The question here is at which biaxial strain in the (0001) plane the volume per atom of Au3Pt2 (R-3m) reaches 17.085 Å³, within 0.030 Å³. Calculations with MACE-MPA-0 in MACE are used to answer it. Only the settings -2, -1, 0, +1 and +2 % were available for the runs.

At +2 %, the first run yields 17.194 Å³. It is known that stretching a crystal usually gives it more volume. With the present value too high, the next run therefore uses 0 %, which yields 16.946 Å³. A straight line through the last two runs reaches the target at about +1.1 %. The nearest available setting is +1 %, and it gives 17.072 Å³. The tolerance is satisfied at this point, which concludes the search.

The table below lists all runs described above, in the order in which they were carried out.

```
strain (%)  volume per atom (Å³)
2                         17.194
0                         16.946
1                         17.072
```